The goal is a mean nearest-neighbour distance of 2.3168 Å for NiSi2 (fluorite), within 0.0006 Å, by adjusting the thickness of a film with (111) faces. The runs below were done with PBEsol in Quantum ESPRESSO 7.5. The set of settings is fixed at 6.2, 9.3, 12.4 and 15.6 Å, and runs outside that set are not possible.

I started at 9.3 Å, which gives 2.3055 Å. The result falls short of the target, but one point gives no direction. A run at 6.2 Å gives 2.3053 Å. The last step went the wrong way, so the next run is at 12.4 Å, on the other side. It gives 2.3147 Å. That moved in the right direction but not far enough. Going further, to 15.6 Å, gives 2.3171 Å. This result is close enough to 2.3168 Å, and the search ends after four runs.